# Finding the biaxial strain in the (0001) plane at which LiNbS2 (P-6m2) has the desired volume per atom

This search concerns LiNbS2 (P-6m2): which biaxial strain in the (0001) plane brings its volume per atom to 16.091 Å³, within 0.020 Å³? Each run is a calculation with PBE in CP2K. Calculations are possible at -1.5, -1, -0.5 and 0 % and at no other settings.

The first run, at 0 %, gives 16.444 Å³. It is known that stretching a crystal usually gives it more volume. With the current value too high, this points to -1 % as the next setting, which gives 16.201 Å³. By a linear estimate from the last two runs, the target lies near -1.45 %. The closest available setting, -1.5 %, gives 16.084 Å³. Since this is within the tolerance, the search is closed, having taken three runs in total.